The goal is a band gap of 5.751 eV for SiO2 (C222_1), within 0.005 eV. We look for the biaxial strain in the (001) plane that gives it. The runs use PBE in SIESTA 5.4.2. Nothing between the listed points is computed. The available settings are -2, -1, 0, +1 and +2 %.

At +1 %, the first run gives 5.807 eV.

Too high. With only one point, the direction is unclear. A second run at −1 % gives 5.750 eV. This is close enough to 5.751 eV. We are done, after two runs.